# A target transverse speed of sound sought within crystals with the zinc-blende structure

This entry records the search for a crystal, among 8 crystals with the zinc-blende structure, with a transverse speed of sound of 2.79 km/s, within 0.05 km/s. The transverse speed of sound is calculated with vdW-DF-cx in SIESTA, one candidate at a time.

For all candidates, the mean atomic mass is available in advance, as shown below.

| candidate | mean atomic mass (u) |
|---|---|
| MgSe | 51.64 |
| CdTe | 120.00 |
| ZnO | 40.69 |
| SnC | 65.36 |
| SiC | 20.05 |
| InAs | 94.87 |
| GaAs | 72.32 |
| InP | 72.90 |

The search is guided by earlier results for crystals with the zinc-blende structure: in these, a higher mean atomic mass is mostly accompanied by a lower transverse speed of sound.

The initial calculation, for InP, returns 2.55 km/s. With the value too low, GaAs is chosen next for its lower mean atomic mass of 72.32 u. The calculation returns 2.80 km/s. The result is within the tolerance, and the search ends with this crystal.